### Search over pressure for a target maximum atomic spin moment in Ti2NbMoO8 (C2/m)

Task for Ti2NbMoO8 (C2/m): tune the pressure until the maximum atomic spin moment hits 1.85 μB, within 0.01 μB. All runs use LDA+U in VASP. The structures come from an earlier relaxation with PBEsol, a different method from the one used here. The setup allows runs at 0, 2, 4 and 8 GPa and at no other settings.

We begin with 4 GPa, which yields 1.76 μB. Too low so far, and the direction is unclear from a single run. We add a run at 0 GPa: 1.93 μB. From the last two runs a straight line gives roughly 1.9 GPa. We take 2 GPa as the nearest setting. Result: 1.85 μB. This meets the target of 1.85 μB, so no further runs are needed.